The volume per atom of SiSn (I-4m2) should reach 22.0 Å³, within 0.1 Å³. The pressure needed for this is found by PET-OMat-S calculations in UPET. Runs can be made at 0, 1.5, 3 and 6 GPa and at no other settings.

A first run at 3 GPa gives 21.1 Å³. The current value is too low, and pressure lowers the volume per atom. The search therefore moves to 1.5 GPa, which yields 21.5 Å³. The last two runs, joined by a straight line, point to about −0.4 GPa. The nearest setting, 0 GPa, gives 22.0 Å³. With the target of 22.0 Å³ met within tolerance, no further run is needed. The search took three runs.

The table lists every run above in the order carried out.

```
pressure (GPa)  volume per atom (Å³)
3                               21.1
1.5                             21.5
0                               22.0
```